The aim is to find, among 16 crystals with the rock-salt structure, one with a Young's modulus of 143.2 GPa, within 20.0 GPa. We calculate the Young's modulus for one candidate at a time with PBEsol in the unnamed code. Here is the mean nearest-neighbour distance for each candidate, taken from earlier calculations.

| candidate | mean nearest-neighbour distance (Å) |
|---|---|
| NdS | 2.84 |
| NaH | 2.40 |
| ZrC | 2.33 |
| SnSb | 3.04 |
| MgSe | 2.72 |
| GdSb | 3.09 |
| AlN | 2.02 |
| PaN | 2.45 |
| SiSn | 2.79 |
| LaSe | 3.01 |
| LuS | 2.65 |
| GdP | 2.83 |
| ScSe | 2.70 |
| TiC | 2.15 |
| HfN | 2.25 |
| NbC | 2.22 |

Earlier results for crystals with the rock-salt structure show that those with a larger mean nearest-neighbour distance mostly have a lower Young's modulus. This helps decide which candidate to try next.

1. The search begins with HfN, at 417.6 GPa.
2. Since that is too high, we pick MgSe, whose mean nearest-neighbour distance is larger at 2.72 Å. Its result is 108.3 GPa.
3. Drawing a straight line through the last two points, the target should sit near a mean nearest-neighbour distance of 2.67 Å. LuS is nearest among those left, with 2.65 Å, and comes out at 132.0 GPa.

This is the crystal the search was after, found after three runs.